**Which share of Cd replaced by Ba gives the wanted mean nearest-neighbour distance for CdF2 (fluorite)**

Question: at which share of Cd replaced by Ba does the mean nearest-neighbour distance of CdF2 (fluorite) come to 2.48 Å, within 0.02 Å? I answer it with PBEsol calculations in VASP 6.6.1. I have no settings other than 0, 25, 50, 75 and 100 % to work with.

At 25 % the result is 2.39 Å.
The value is too low, and one run gives no direction. Second run at 75 %: 2.48 Å.
That is within the tolerance, so I stop here.